We want the biaxial strain in the (0001) plane at which SiGe8C7 (P3m1) has a volume per atom of 13.561 Å³. A tolerance of 0.030 Å³ is allowed. The runs use rev-vdW-DF2 in VASP 6.6.1. The available settings are -0.8, 0, +0.8 and +1.6 %. No other values can be run.

Starting at 0 % gives 13.772 Å³. The current result is too high. We know that stretching a crystal usually gives it more volume. So we move to -0.8 %. The result there is 13.558 Å³. The tolerance is met, and no further run is needed.